The aim is to find the biaxial strain in the (010) plane at which SnSiO4 (Cmmm) has a density of 5.758 g/cm³, within 0.020 g/cm³. Each run is a PW91 calculation in SIESTA 5.4.2. Calculations are limited to -1.5, -0.75, 0, +0.75 and +1.5 %.

At 0 %, the result is 5.599 g/cm³.

Stretching a crystal usually lowers its density. With the value too low, -1.5 % is the next setting, and it yields 5.756 g/cm³.

That meets the target of 5.758 g/cm³. Search complete.